This search asks at which number of layers the effective electron mass of HgSnSe2 (Cm) reaches 0.294 mₑ, within 0.008 mₑ. PBE+D3(BJ) calculations in VASP answer it. A run is possible at 1, 2, 3 and 4 layers, and at no setting in between or beyond.

A first run at 3 layers returns 0.253 mₑ. The value lies below the target. A single run cannot tell the direction, so we try 2 layers next and obtain 0.295 mₑ. The target, 0.294 mₑ, is reached within the tolerance, and the search stops.